At what pressure does the lattice parameter a of CeRuPO (P4/nmm) reach 3.929 Å, to within 0.004 Å? This question is addressed here by calculations with LDA in VASP. The set of settings at which calculations were possible is limited to 0, 5, 10, 15 and 20 GPa.

The starting point is 0 GPa, for which the calculation returns 3.954 Å. The search has so far produced a value that is too high. As pressure usually shortens the lattice parameters, the next run is made at 5 GPa, which returns 3.929 Å. Since this agrees with the target of 3.929 Å to within the tolerance, the search concludes after two runs.